# Screening crystals that contain aluminium for a specified band gap

Among 10 crystals that contain aluminium, we seek a band gap of 9.050 eV, allowing a deviation of 0.090 eV. Calculations with PBE0@PBE in GPAW 26.7.0 proceed one candidate at a time. Before these calculations, we relax the crystal structures with PBEsol.

We know the mean atomic mass of all candidates in advance, as the table below shows.

```
candidate	structure	mean atomic mass (u)
AlGa7N8	P3m1	39.19
InAlSb2	I-42d	96.33
Al2AsN	Cm	35.72
Al6Sb3As2P	Cm	59.00
Sr2TaAlO6	P4/mmm	47.92
BaAlBO3F2	P-62c	32.64
AlGaAsP	I2_12_12_1	50.65
AlGa2AsP2	Cm	50.55
Al2GaIn3As3P3	Cm	65.49
AlBi3O6	R3	74.99
```

The choice of the next candidate follows a trend seen in earlier results for crystals that contain aluminium: a higher mean atomic mass mostly comes with a smaller band gap.

The search starts with Al2AsN. Its band gap is 2.778 eV.

Since the result falls short of the target, the next candidate has a lower mean atomic mass. We take BaAlBO3F2 (32.64 u) and find 9.067 eV.

This crystal matches the target 9.050 eV and ends the search after two runs.